### How to pick, from crystals of four elements, a crystal with a chosen effective hole mass

Using RPBE+D3 in VASP 6.6.1, we calculate the effective hole mass of one candidate at a time, looking among 9 crystals of four elements for one that gives 0.25 mₑ within 0.03 mₑ.

Earlier calculations give the minimum direct gap for every candidate, as shown in the following table.

| candidate | structure | minimum direct gap (eV) |
|---|---|---|
| BiSbTe2Se | R3m | 0.478 |
| Ag3Bi2SbS6 | P-3m1 | 0.836 |
| BiSbTeSe2 | R3m | 0.535 |
| Mg2Zn4Te3Se3 | P3m1 | 0.800 |
| MgZn2CdTe4 | Pm | 1.130 |
| MgZn2CdS4 | Pm | 2.102 |
| AlGaIn2S6 | P-6m2 | 0.340 |
| KLiH2Se2 | P-4m2 | 2.415 |
| AlGaIn2O6 | P-6m2 | 1.992 |

A useful pattern from earlier results: among crystals of four elements, a larger minimum direct gap mostly comes with a larger effective hole mass. We will use this as a guide.

The first candidate is KLiH2Se2, and its effective hole mass comes out as 1.04 mₑ. Too high. The next candidate should have a smaller minimum direct gap, so we take Ag3Bi2SbS6, at 0.836 eV, and get 0.29 mₑ. From a linear estimate through the last two points, the target lay near a minimum direct gap of 0.752 eV. The nearest candidate left was Mg2Zn4Te3Se3, with 0.800 eV. Its result was 0.30 mₑ. For Mg2Zn4Te3Se3 the value went the wrong way, which the rule of thumb did not predict. This shows the minimum direct gap is only part of the story, and the search continues. To bring the value down toward the target, we try BiSbTeSe2, with a smaller minimum direct gap of 0.535 eV. The result is 0.26 mₑ. We are now close enough to the target of 0.25 mₑ, and this crystal is the one we wanted.